Which of these 15 crystals of two elements has a shear modulus of 168.30 GPa, within 6.00 GPa? The shear modulus is calculated with r2SCAN in VASP 6.6.1, one candidate at a time.

Earlier calculations already give the mean nearest-neighbour distance for every candidate, as listed here.

```json
[
  {"candidate": "YN (rock salt)", "mean nearest-neighbour distance (Å)": 2.448},
  {"candidate": "HfAs (rock salt)", "mean nearest-neighbour distance (Å)": 2.696},
  {"candidate": "SiSn (P6_3mc)", "mean nearest-neighbour distance (Å)": 2.600},
  {"candidate": "Al2Ru (Cmcm)", "mean nearest-neighbour distance (Å)": 2.568},
  {"candidate": "TiAl (P4/mmm)", "mean nearest-neighbour distance (Å)": 2.814},
  {"candidate": "ScN (rock salt)", "mean nearest-neighbour distance (Å)": 2.255},
  {"candidate": "SiO2 (C2/m)", "mean nearest-neighbour distance (Å)": 1.769},
  {"candidate": "AuPt3 (Cu3Au type)", "mean nearest-neighbour distance (Å)": 2.819},
  {"candidate": "InP (rock salt)", "mean nearest-neighbour distance (Å)": 2.747},
  {"candidate": "TiGa (P4/mmm)", "mean nearest-neighbour distance (Å)": 2.798},
  {"candidate": "NiF2 (P4_2/mnm)", "mean nearest-neighbour distance (Å)": 1.989},
  {"candidate": "GaAs (wurtzite)", "mean nearest-neighbour distance (Å)": 2.451},
  {"candidate": "Ca2Si (antifluorite)", "mean nearest-neighbour distance (Å)": 3.104},
  {"candidate": "Sr2Si (antifluorite)", "mean nearest-neighbour distance (Å)": 3.304},
  {"candidate": "TiRu (CsCl type)", "mean nearest-neighbour distance (Å)": 2.658}
]
```

Among crystals of two elements, a larger mean nearest-neighbour distance has mostly gone with a lower shear modulus in earlier results. That is a useful guide for picking the next candidate. The first crystal calculated is AuPt3. Its shear modulus is 54.44 GPa. To bring the value up, a crystal with a smaller mean nearest-neighbour distance is needed. NiF2, with a mean nearest-neighbour distance of 1.989 Å, gives 42.80 GPa. The result for NiF2 moved away from the target, against the rule of thumb, so the mean nearest-neighbour distance is not all that counts. The search goes on. Since the result is below the target, a crystal with a smaller mean nearest-neighbour distance comes next. SiO2, at 1.769 Å, gives 164.60 GPa. The result falls within the tolerance, so this crystal is the answer and no more candidates need checking.